The question is which of 10 crystals of space group R3m has a density of 4.261 g/cm³, within 0.100 g/cm³. The density is calculated with PBEsol in VASP 6.6.1, one candidate at a time. The table gives the known mean atomic mass of each candidate.

\begin{tabular}{lr}
\hline
candidate & mean atomic mass (u) \\
\hline
CaZrO2F2 & 33.55 \\
SrGeCO & 47.06 \\
Zr2HfTiSe8 & 86.71 \\
ScAgSe2 & 77.69 \\
Al2Ga3Sb2N3 & 54.87 \\
TiWSiC & 67.95 \\
SnPbNCl & 93.84 \\
InBAs2 & 68.87 \\
Mg2Hg6Te6SeS & 133.05 \\
InBAsN & 53.64 \\
\hline
\end{tabular}

Earlier results for crystals of space group R3m show that those with a higher mean atomic mass mostly have a higher density. The choice of candidate follows this rule. The first candidate is Al2Ga3Sb2N3, with a density of 5.521 g/cm³. Since the result lies above the target, the next candidate should have a lower mean atomic mass. The choice is SrGeCO (47.06 u), giving 4.286 g/cm³. The result meets the target of 4.261 g/cm³ within the tolerance, so this is the crystal sought.